Which biaxial strain in the (11-20) plane gives AlGa3AsP3 (R3m) a band gap of 0.355 eV, to a tolerance of 0.050 eV? Runs with PBEsol in VASP settle the question. Results can be obtained at -4.5, -3, -1.5 and 0 % and at no other setting.

At 0 %, the starting point, the result is 1.361 eV.

At the extreme setting used first, the value was too high. This leaves only the settings on one side to be tried. The run at -1.5 % gives 1.142 eV.

Since the last step helped but fell short, the setting is taken further, to -3 %, where the result is 0.774 eV.

A linear estimate from the last two results places the target near -4.7 %. The closest setting that can be used is -4.5 %, which yields 0.350 eV.

This falls within the tolerance of the target, so the search ends.